# Finding the right biaxial strain in the (100) plane for a target volume per atom in PtW (Pmma)

My question here is simple: what biaxial strain in the (100) plane brings the volume per atom of PtW (Pmma) to 14.832 Å³, give or take 0.030 Å³? To find out, I ran LDA calculations in VASP. I could only run the calculations at -3, -2, -1 and 0 %, so the answer has to come from those settings.

My first run, at -1 %, gives 14.624 Å³.

So far the value was too low. It is well established that stretching a crystal usually gives it more volume, so the next setting to try was 0 %, and it gave 14.831 Å³. That is close enough to the target of 14.832 Å³, so the search ends after two runs.